# A step-by-step screen of crystals that contain magnesium for a wanted minimum direct gap

Our question is which of 13 crystals that contain magnesium has a minimum direct gap of 1.00 eV, allowing a tolerance of 0.08 eV. We calculate the minimum direct gap with optB88-vdW in SIESTA, one candidate after another. The geometry of each crystal was taken from a previous relaxation, which used r2SCAN as its method.

The table below gives the mean atomic mass of each candidate, a value we already know before the search begins.

```
candidate,mean atomic mass (u)
Mg2Zn2SeS3 (P3m1),44
MgZn4S5 (R3m),45
MgSnPb2Te4 (P2/m),133
Mg2GaIn3O8 (R-3m),42
Ba2MgSO6 (Fm-3m),43
Mg3Pb5SeS7 (R3m),88
MgZnO2 (Pmc2_1),30
MgHfO3 (P4mm),50
MgAl2O4 (spinel),20
MgMoN2 (P6_3/mmc),37
MgTi2O5 (Cmcm),25
Mg2Cd2HgTeSe4 (C2),92
MgZrO3 (P4mm),33
```

A helpful pattern comes from earlier results for crystals that contain magnesium: when the mean atomic mass is higher, the minimum direct gap is mostly smaller. We use this to decide where to look. A first calculation for MgSnPb2Te4 gives 0.54 eV. This is too low, so we next try a crystal with a lower mean atomic mass: Mg2Cd2HgTeSe4, whose mean atomic mass is 92 u. It gives 1.05 eV. Since this result falls within the tolerance, we have found the crystal that matches 1.00 eV, after two runs.